**Searching crystals that contain phosphorus for a given density**

The search covers 16 crystals that contain phosphorus, looking for a density of 5.35 g/cm³ give or take 0.20 g/cm³. Each candidate is calculated in turn, with r2SCAN in the unnamed code.

The mean atomic mass of each candidate is already known and is listed below.

```
candidate          mean atomic mass (u)
BP (wurtzite)                      20.9
FeP (rock salt)                    43.4
Ga2SbP (P3m1)                      73.0
InP (rock salt)                    72.9
AlPO3 (R-3c)                       21.2
NbP (P4/nmm)                       61.9
InP (P6/mmm)                       72.9
B2BiP (P-4m2)                      65.4
MoP (WC type)                      63.5
NbP (I4_1md)                       61.9
PtP (zinc blende)                 113.0
Ga4AsP3 (P-4m2)                    55.8
Sn3P2 (P-3m1)                      83.6
BP (rock salt)                     20.9
Ga4As3P (Pm)                       66.8
Ti2CuP3 (P-4m2)                    42.0
```

Earlier results suggest a rule for crystals that contain phosphorus. Those with a higher mean atomic mass mostly show a higher density, and the next candidate is picked accordingly. The search starts with PtP, whose density comes out at 9.95 g/cm³. Since the value is too high, FeP is chosen for its lower mean atomic mass of 43.4 u. Its result is 5.21 g/cm³. The crystal matches the target of 5.35 g/cm³, so no further crystals need checking.